# Target density among crystals of three elements

Candidates are taken from 10 crystals of three elements and calculated one by one with SevenNet 0.13.0 at the SevenNet-0 level, until one has a density within 0.20 g/cm³ of 7.32 g/cm³. Mean atomic mass of the candidates, known in advance:

```
candidate,mean atomic mass (u)
SiCO4 (P6_3mc),17.3
Co2SiGe (Pmc2_1),54.6
ScHf2C3 (P-3m1),73.0
ZnCdF4 (I4_1/amd),42.3
YCo4Ni (P-6m2),63.9
Cu2NF (P-4m2),40.0
MgHfN2 (P3m1),57.7
SrBi2Se6 (P-31m),108.8
NaNbO3 (R3m),32.8
MgSeO4 (Cmcm),27.9
```

In earlier results for crystals of three elements, mean atomic mass and density mostly rise together: a higher mean atomic mass means a higher density. This informs which candidate is tried.

First calculated: YCo4Ni, with a density of 7.67 g/cm³. Above target. A candidate with a lower mean atomic mass is taken: MgHfN2, mean atomic mass = 57.7 u, giving 7.69 g/cm³. With MgHfN2, the search moved away from the target, showing that mean atomic mass is not all that counts. Since the value is above the target, Co2SiGe is chosen for its lower mean atomic mass (54.6 u). Result: 7.29 g/cm³. This crystal fits the search, which ends after three runs.